**Reaching a target mean nearest-neighbour distance in TiIr (CsCl type) by varying the pressure**

Which pressure gives TiIr (CsCl type) a mean nearest-neighbour distance of 2.6745 Å, within 0.0020 Å? We find out by calculation with SevenNet-0 in SevenNet. Runs are available only at 0, 4, 8 and 12 GPa.

We begin at 0 GPa. The result is 2.7034 Å. So far the value is too high. We know that pressure usually brings the atoms closer together. The search therefore moves to 8 GPa. The result is 2.6732 Å.

The target was 2.6745 Å. This result lies within the tolerance, so we stop after two runs. Interpolation gives about 7.66 GPa as the setting for exactly 2.6745 Å.